This search looked for the strain along [001] under uniaxial stress that gave Mg4Se3S (Pm) a mean nearest-neighbour distance of 2.5384 Å, within 0.0007 Å. The mean nearest-neighbour distance was calculated with vdW-DF-cx, using SIESTA 5.4.2. For this question, the available settings were -3.6, -2.4, -1.2 and 0 %, and each run used one of these values.

The search began at 0 %, with a result of 2.5399 Å. At this point the value was too high. From physics, stretching a crystal usually moves its atoms apart. Following this, -2.4 % was run next and gave 2.5325 Å.

The target was enclosed by the runs at -2.4 % and 0 %. A run at -1.2 %, between them, gave 2.5365 Å. The results for -1.2 % and 0 %, two neighbouring settings, bracketed 2.5384 Å, but neither was close enough. The search therefore ended without a match. 0 % was the closest, giving 2.5399 Å, and a straight line between the two points crossed the target near -0.5 %.